Setting the uniaxial stress of TaNbCN (Pmm2) by adjusting the strain along [010] under uniaxial stress

We want the strain along [010] under uniaxial stress at which TaNbCN (Pmm2) has a uniaxial stress of −16.537 GPa, give or take 2.000 GPa, and find it with PBE in VASP. We can run calculations at -2, -1, +1 and +2 % and at no other settings.

We start at +2 %, which gives 14.258 GPa.

The value so far is too high. Since more stretching needs more tensile stress, the next run moves to +1 %, which gives 7.314 GPa.

A linear estimate from the last two runs gives about −2.4 %. The nearest setting we can use is −2 %, and it yields −16.045 GPa.

That is close enough to the target of −16.537 GPa, and the search stops after three runs.